Finding the biaxial strain in the (11-20) plane that gives Si (P6_3/mmc) the wanted volume per atom

The aim is to locate the biaxial strain in the (11-20) plane for which Si (P6_3/mmc) has a volume per atom of 19.41 Å³, accurate to 0.05 Å³, and VASP calculations at the r2SCAN level serve this purpose. Because runs can be performed only at -3.6, -2.4, -1.2 and 0 %, the discussion that follows is confined to these settings.

At 0 %, the initial calculation yields 20.12 Å³. The result so far was too high, and since stretching a crystal usually gives it more volume, the next run used −1.2 %, which gave 19.75 Å³. Drawing a straight line through the last two points suggests roughly −2.3 %, so the run is made at the nearest setting, −2.4 %, which yields 19.39 Å³. As this result falls within the tolerance around the target of 19.41 Å³, the search stopped at this point.

The following table gathers all of the runs just described, kept in their original sequence.

| strain (%) | volume per atom (Å³) |
|---|---|
| 0 | 20.12 |
| −1.2 | 19.75 |
| −2.4 | 19.39 |